### Adjusting strain along [010] under uniaxial stress to set the uniaxial stress of ZrTiTe4 (P2/m)

Calculations with rev-vdW-DF2 in VASP 6.6.1 were used to find the strain along [010] under uniaxial stress that brings the uniaxial stress of ZrTiTe4 (P2/m) to 0.76 GPa within 0.20 GPa. Within this data set, the setting takes the values -2.4, -1.2, +1.2 and +2.4 % only.

The initial calculation at +2.4 % yields 1.46 GPa. It is known that more stretching needs more tensile stress. As the value so far is too high, the next run used +1.2 % and yielded 0.75 GPa. This is within the tolerance, and the search ends after two runs.